We want the share of Si replaced by Ge at which Si5SnC6 (Cm) has a maximum zone-centre vibration frequency of 769 cm⁻¹. A deviation of up to 4 cm⁻¹ is acceptable. The calculations use PET-OMAD-S in UPET. Only the settings 0, 20, 60, 80 and 100 % are available for the calculations.

We begin at 80 %. The result is 779 cm⁻¹.

That is too high. A single point does not show the trend. A run at 20 % gives 855 cm⁻¹.

Going that way made things worse. So we go the other way, to 100 %, and obtain 760 cm⁻¹.

No available setting meets the tolerance. The target 769 cm⁻¹ falls between the results for 80 % and 100 %, which are neighbours. We report 100 % as the closest, giving 760 cm⁻¹. Linear interpolation puts the target near 91 %.

All runs from this exercise are collected in the following table. The order is the order of calculation.

| share replaced (%) | max. vibration at Γ (cm⁻¹) |
|---|---|
| 80 | 779 |
| 20 | 855 |
| 100 | 760 |